Search among crystals that contain tin for a target Young's modulus

Task: find which of 12 crystals that contain tin had a Young's modulus of 77 GPa, within 9 GPa. The Young's modulus was calculated with PBEsol in VASP, one candidate at a time. For each candidate the mean nearest-neighbour distance had been calculated before. The table gives these values.

```
candidate         structure  mean nearest-neighbour distance (Å)
GeSnO3     cubic perovskite                                2.171
RhSn              NiAs type                                2.665
Cd4SiSnO8             F-43m                                1.947
Si2GeSnO8               P-1                                1.810
Zn3Sn            Cu3Au type                                2.910
FeRu2Sn             Heusler                                2.662
AuPd2Sn              P4/mmm                                2.829
CaSn2Pb              P4/mmm                                3.357
SiSn5C6                P31m                                2.049
SrInSn             P6_3/mmc                                3.050
Rb2SnBr6              Fm-3m                                2.871
LiAuSn             P6_3/mmc                                2.799
```

Among crystals that contain tin, a larger mean nearest-neighbour distance had mostly gone with a lower Young's modulus in earlier results. The search was steered by this.

A first calculation on SiSn5C6 gave a Young's modulus of 245 GPa. To bring the value down toward the target, a larger mean nearest-neighbour distance was tried: LiAuSn, at 2.799 Å, which gave 47 GPa. From a straight line through the last two points, the target lay at a mean nearest-neighbour distance of about 2.685 Å. RhSn, at 2.665 Å, was the closest match left, and it gave 124 GPa. The search ended without a match. The results so far and the rule guiding the search indicated that the wanted crystal should have a mean nearest-neighbour distance between 2.665 Å and 2.799 Å, but none of the untried candidates fell in that range. The closest result was that of LiAuSn, at 47 GPa.